Among 11 crystals that contain germanium, one with a minimum direct gap of 4.670 eV, within 0.200 eV, is to be found. Candidates are calculated one at a time with PBE0@PBE in GPAW 26.7.0. A separate PBE relaxation preceded these calculations. The candidates, with their known mean atomic mass:

| candidate | structure | mean atomic mass (u) |
|---|---|---|
| ZrHfGe2O8 | I-4m2 | 45.25 |
| GeF2 | Pnma | 36.88 |
| MgGe2PbN4 | Cm | 54.10 |
| SiGe5 | I-4m2 | 65.21 |
| GeSe2 | I-42d | 76.86 |
| Si3Ge5 | P-43m | 55.93 |
| HfGe5N8 | Pm | 46.69 |
| CsGeI3 | P4/mbm | 117.25 |
| GeSnO3 | cubic perovskite | 47.87 |
| CdSiGeSnO7 | P1 | 40.35 |
| GeSnO4 | I4_1/a | 42.56 |

Previous results for crystals that contain germanium indicate that a higher mean atomic mass mostly comes with a smaller minimum direct gap. Candidates were chosen with this in mind.

The search starts with Si3Ge5, for which a minimum direct gap of 1.659 eV is obtained. To bring the result up, CdSiGeSnO7 is calculated next, with a lower mean atomic mass of 40.35 u. It gives 4.746 eV. This crystal meets the target. The search was completed in two runs.